## Screening crystals that contain aluminium for a target value of formation energy

We seek, among 14 crystals that contain aluminium, a crystal with a formation energy of -0.720 eV/atom to within 0.050 eV/atom. Each candidate is calculated in turn with MACE-MPA-0, using MACE. Previous calculations have already established the volume per atom of the candidates, and these values are listed here.

| candidate | structure | volume per atom (Å³) |
|---|---|---|
| Al5Sb3AsP | P1 | 26.25 |
| Al4Sb2AsP | I-4 | 25.40 |
| Ti2AlN | P6_3/mmc | 13.19 |
| Al3In3As4P2 | C222 | 25.31 |
| CrAlWC | P6_3mc | 12.41 |
| AlGa2In2N5 | Imm2 | 12.96 |
| Al2Ga2Sb3As | Pm | 28.33 |
| Al2CuRh3 | P4/mmm | 13.39 |
| AlAu | R-3m | 17.54 |
| Zr4HfAlN6 | Pm | 11.64 |
| YScAl2O6 | I-42m | 9.95 |
| AlGa2As2P | C2 | 22.58 |
| KAlH4 | I-4m2 | 15.69 |
| Cr2AlSbSe6 | R3 | 24.23 |

Among crystals that contain aluminium, a larger volume per atom has mostly gone together with a higher formation energy in earlier results. The search makes use of this tendency.

1. The search starts with AlAu, and the result is -0.290 eV/atom.
2. This is too high, so a crystal with a smaller volume per atom comes next: Ti2AlN, whose volume per atom is 13.19 Å³. It gives -1.205 eV/atom.
3. Joining the last two results by a straight line suggests a volume per atom of about 15.50 Å³ for the target. Among the crystals not yet calculated, KAlH4, with 15.69 Å³, lies nearest, and its result is -0.216 eV/atom.
4. On a linear estimate from the last two results, the target corresponds to a volume per atom of roughly 14.42 Å³. The closest remaining candidate is Al2CuRh3, at 13.39 Å³, which yields -0.746 eV/atom.

That agrees with -0.720 eV/atom within the tolerance, so this crystal is the one we were looking for.